### The maximum zone-centre phonon frequency without LO shift of crystals that contain magnesium: locating a crystal with a wanted value

The question is which of 11 crystals that contain magnesium has a maximum zone-centre phonon frequency without LO shift of 384 cm⁻¹, within 6 cm⁻¹. It is answered by calculating the maximum zone-centre phonon frequency without LO shift of the candidates one by one, with PET-OMAD-S in UPET. The mean atomic mass of each candidate is already known and is listed in the following table.

| candidate | structure | mean atomic mass (u) |
|---|---|---|
| Mg4Te3S | Cm | 64.01 |
| Mg2CdPt | P6_3/mmc | 89.03 |
| MgCuPdSn | F-43m | 78.25 |
| MgCdGe2O6 | R3 | 37.80 |
| MgSiS3 | R-3 | 29.71 |
| Mg4TeSe2S | P3m1 | 51.85 |
| MgZn2N2 | P-3m1 | 36.62 |
| MgZnCd2S4 | P3m1 | 55.34 |
| MgSiAs2 | I-42d | 50.56 |
| MgGeSbP | R3m | 62.42 |
| Li3MgCd4 | P-4m2 | 61.85 |

For crystals that contain magnesium, the mean atomic mass and the maximum zone-centre phonon frequency without LO shift have mostly moved in opposite directions in earlier results: a higher mean atomic mass went with a lower maximum zone-centre phonon frequency without LO shift. The next candidate is chosen on this basis.

1. First, MgZn2N2 is calculated, and a value of 438 cm⁻¹ is found.
2. This result is too high, so a crystal with a higher mean atomic mass is chosen next: MgSiAs2, whose mean atomic mass is 50.56 u. It gives 385 cm⁻¹.

The target, 384 cm⁻¹, is met within the tolerance, so the search ends with this crystal after two runs.